The task is to find the pressure at which the mean nearest-neighbour distance of RuO2 (rutile) reaches 1.8860 Å, within 0.0008 Å. Each run is a GFN1-xTB calculation in tblite 0.8.0. Only the settings 0, 1.5, 3 and 6 GPa are supported for runs.

A first calculation at 0 GPa gives 1.8874 Å. The current value is too high. Since pressure usually brings the atoms closer together, the next run uses 3 GPa, which gives 1.8794 Å. Since the runs at 0 GPa and 3 GPa bracket the target, the next run is placed at 1.5 GPa. The result is 1.8834 Å. Between 0 GPa and 1.5 GPa the result passes the target of 1.8860 Å, but both values stay outside the tolerance and no further setting is available. The best result is 1.8874 Å, at 0 GPa. A straight line through the two results reaches the target at about 0.5 GPa.

For reference, the runs described above appear below in the order of execution.

<table>
<tr><th>pressure (GPa)</th><th>mean nearest-neighbour distance (Å)</th></tr>
<tr><td>0</td><td>1.8874</td></tr>
<tr><td>3</td><td>1.8794</td></tr>
<tr><td>1.5</td><td>1.8834</td></tr>
</table>